**In search of the right biaxial strain in the (0001) plane: the density of In4Sb2AsP (R3m)**

Calculations with PBE, performed in VASP 6.6.1, are used to locate the biaxial strain in the (0001) plane at which In4Sb2AsP (R3m) has a density of 5.258 g/cm³, within 0.006 g/cm³. Calculations are available only at the following settings: -1.5, -1, -0.5 and 0 %.

An initial run is made at −1.5 %, and it gives 5.331 g/cm³. It is well established that stretching a crystal usually lowers its density. As the current result was too high, the setting −0.5 % was the sensible next choice, and it returned 5.255 g/cm³. This meets the target within the tolerance, and two runs were needed in all. If the value is interpolated between runs, 5.258 g/cm³ itself corresponds to roughly −0.539 %.